At which biaxial strain in its plane does the band gap of CdMoSeO6 (single layer) reach 3.206 eV, within 0.010 eV? We answer this with PBEsol calculations in Quantum ESPRESSO 7.5. Keep in mind that runs are possible only at -3, -1.5, 0, +1.5 and +3 %.

Our first calculation is at -3 %. It gives 3.430 eV. With the first run at one end of the range giving too high a value, the search can only continue toward the other end. The next step is -1.5 %, which yields 3.398 eV. The last step went the right way but not far enough, so we go further, to +1.5 %. This gives 3.334 eV. That step helped but did not reach the target, so we continue to +3 % and get 3.209 eV. This matches the target of 3.206 eV within the tolerance, so the search stops after four runs.